We searched for the biaxial strain in the (001) plane at which the density of CoSe (P4/nmm) equals 6.681 g/cm³ to within 0.005 g/cm³. All runs used PBE+D3(BJ) as implemented in GPAW 26.7.0. The accessible settings are restricted to -2, -1, 0, +1 and +2 %.

The first run, at 0 %, gave 6.745 g/cm³.

So far the result is too high. It is known that stretching a crystal usually lowers its density. The search therefore moves to +2 %. There the value is 6.670 g/cm³.

With the target between the results at 0 % and +2 %, the next run was placed at +1 %. It yielded 6.696 g/cm³.

The search ends without a suitable setting. The neighbouring settings +1 % and +2 % bracket the target of 6.681 g/cm³. Both results lie outside the tolerance. The nearer result is 6.670 g/cm³, obtained at +2 %. Linear interpolation places the target at about +1.6 %.